Matching a target minimum optical phonon frequency within crystals of three elements

Goal: one of 8 crystals of three elements with a minimum optical phonon frequency of 95.7 cm⁻¹, within 3.0 cm⁻¹. Candidates are calculated singly with PBEsol in VASP.

From earlier calculations I already have the bulk modulus for every candidate:

```
candidate	structure	bulk modulus (GPa)
BaPCl	Cc	34.3
NbCu2Ir	P4/mmm	216.6
RbScS2	R-3m	52.0
NbRuP	half-Heusler	218.4
FeNiPd2	P4/mmm	203.1
Al5As4P	R3m	75.0
LuRu2Si2	I4/mmm	172.5
Rb3BrO	Pm-3m	18.8
```

Earlier results for crystals of three elements show that those with a higher bulk modulus mostly have a higher minimum optical phonon frequency. I use this to choose the next candidate.

I start with FeNiPd2, which gives 133.1 cm⁻¹. The result is above the target. Next is LuRu2Si2, with a lower bulk modulus of 172.5 GPa, which gives 107.3 cm⁻¹. Too high, so I move to a lower bulk modulus and pick Al5As4P (75.0 GPa). The result is 51.3 cm⁻¹. No untried candidate has a bulk modulus in the window from 75.0 GPa to 172.5 GPa, which is where the results and the search rule point. I therefore end the search after three runs. The nearest value came from LuRu2Si2: 107.3 cm⁻¹.